Which of the crystals that contain oxygen has the wanted elastic constant C44

Using r2SCAN in VASP, candidates from 9 crystals that contain oxygen are calculated one after the other until one has an elastic constant C44 within 4 GPa of 26 GPa. Previous calculations give these formation energies for the candidates.

```
candidate,structure,formation energy (eV/atom)
Sr6SiGeO2,P4/mmm,-1.5413
TaPbNO2,P4/mmm,-1.7636
ZrHfSiGeO8,I-4m2,-3.1683
CaHgO2,R-3m,-1.9178
InAgO,P4/mmm,-0.3383
Ba3GeO,Pm-3m,-1.4980
BaTaNO2,P4/mmm,-2.6194
Ti2SiGeO8,I-4m2,-2.7650
Sr2LuFeO6,Fm-3m,-2.7570
```

Guiding the choice: in earlier results for crystals that contain oxygen, those with a higher formation energy mostly had a lower elastic constant C44.

A first calculation on ZrHfSiGeO8 returns 101 GPa. Above target, so the next pick is TaPbNO2, whose formation energy, -1.7636 eV/atom, is higher. Result: 106 GPa. Against expectation, TaPbNO2 lands further from the target. Clearly formation energy is not the only factor, and the search continues. With the value too high, InAgO comes next for its higher formation energy of -0.3383 eV/atom, and it gives 6 GPa. Too low. Next is Ba3GeO, which has a lower formation energy (-1.4980 eV/atom), giving 26 GPa. That matches the target within tolerance, and the search ends with this crystal.